**Finding the share of C replaced by Ge at which SiC (wurtzite) reaches a chosen transverse speed of sound**

We want to find the share of C replaced by Ge at which SiC (wurtzite) has a transverse speed of sound of 4.8 km/s, within 0.2 km/s. The runs are done with PET-MAD-S 1.6, using UPET. The calculations are limited to a fixed set of settings, namely 0, 33.3, 66.7, 83.3 and 100 %, and no values in between are available.

Starting at 0 %, we find 7.3 km/s. With the first run at one end of the range and its value too high, there is only one direction left to search. 33.3 % comes next and yields 5.5 km/s.

We are closer, though not yet there. Continuing to 66.7 %, we find 4.4 km/s. So the search stops short. The results for 33.3 % and 66.7 %, which are adjacent settings, bracket the target of 4.8 km/s, but neither is close enough. Of the two, 66.7 % comes nearer, at 4.4 km/s. Drawing a straight line between them, the target would be reached at about 55 %.